**Finding a crystal with a given effective electron mass among crystals that contain zinc**

Among 14 crystals that contain zinc, which one has an effective electron mass of 2.92 mₑ, within 0.03 mₑ? Calculations with PBE in SIESTA 5.4.2 check one candidate at a time.

The minimum direct gap of every candidate is known from earlier calculations. Here they are.

| candidate | structure | minimum direct gap (eV) |
|---|---|---|
| Zn3Te2Se | P6_3mc | 0.8 |
| MgZnGe2O6 | Cm | 1.7 |
| Zn3GeTeSe2S | Pm | 1.4 |
| CaZnW2O8 | P2 | 3.2 |
| Mg3Zn5O8 | P3m1 | 1.3 |
| MgZnSe2 | R-3m | 0.8 |
| Mg3ZnSi2Ge2N8 | P1 | 3.1 |
| Zn3CdTe3S | Pm | 0.9 |
| Zn2SeS | Cm | 1.7 |
| Mg3Zn2CdSe6 | P3m1 | 1.3 |
| Mg2Zn3O5 | C2/m | 2.6 |
| Mg2ZnCdO4 | Cm | 1.4 |
| MgZn2GeO4 | P-42m | 1.2 |
| Ca8ZnCdO10 | R-3m | 2.6 |

The rule for crystals that contain zinc is simple. A larger minimum direct gap mostly comes with a larger effective electron mass. So minimum direct gap guides the search.

Start with MgZnSe2. The result is 0.22 mₑ. The value is too low. A larger minimum direct gap should help, so we try CaZnW2O8 (3.2 eV). It gives 2.92 mₑ. The search ends with CaZnW2O8. Its value of 2.92 mₑ meets the target.